Among 9 films with (110) faces, which one has a work function of 2.438 eV to within 0.100 eV? We calculate the work function with PBEsol in VASP, taking one candidate at a time.

We begin from the mean nearest-neighbour distance of the candidates, taken from earlier calculations and given in the table that follows.

```json
[
  {"candidate": "LaSb(110)", "crystal structure": "rock salt", "film": "6.8 Å", "mean nearest-neighbour distance (Å)": 3.180},
  {"candidate": "La2Ni3(110)", "crystal structure": "Cmce", "film": "4.4 Å", "mean nearest-neighbour distance (Å)": 2.535},
  {"candidate": "MnCoNiPd(110)", "crystal structure": "Pmm2", "film": "4.2 Å", "mean nearest-neighbour distance (Å)": 2.409},
  {"candidate": "Cs(110)", "crystal structure": "–", "film": "8 Å, Cs at the surface", "mean nearest-neighbour distance (Å)": 5.365},
  {"candidate": "Al2BiSb(110)", "crystal structure": "–", "film": "8 Å, Bi at the surface", "mean nearest-neighbour distance (Å)": 2.790},
  {"candidate": "BaMg2Tl(110)", "crystal structure": "Heusler", "film": "10.8 Å", "mean nearest-neighbour distance (Å)": 3.208},
  {"candidate": "AlFeCo2(110)", "crystal structure": "–", "film": "8 Å, Al at the surface", "mean nearest-neighbour distance (Å)": 2.370},
  {"candidate": "Al3Ni5Sn2(110)", "crystal structure": "–", "film": "10 Å, Sn at the surface", "mean nearest-neighbour distance (Å)": 2.459},
  {"candidate": "CsRbPt3S4(110)", "crystal structure": "Fmm2", "film": "11.0 Å", "mean nearest-neighbour distance (Å)": 2.537}
]
```

The search is guided by a trend seen in earlier results for films with (110) faces, namely that those with a larger mean nearest-neighbour distance mostly have a smaller work function. For La2Ni3(110), the first candidate, the calculation yields 2.611 eV. Since the value is too high, we choose Al2BiSb(110), which has a larger mean nearest-neighbour distance of 2.790 Å. The calculation yields 4.506 eV. For Al2BiSb(110) the value has moved the wrong way, although the mean nearest-neighbour distance suggested otherwise. This is a reminder that the mean nearest-neighbour distance is only a rough guide, and the search continues. We are above the target, so a crystal with a larger mean nearest-neighbour distance comes next. For Cs(110), with 5.365 Å, the value is 2.045 eV. This is too low, so the next candidate should have a smaller mean nearest-neighbour distance. We take BaMg2Tl(110), with a mean nearest-neighbour distance of 3.208 Å, and obtain 2.413 eV. This value lies within the tolerance of the target, so this crystal is the one we were looking for.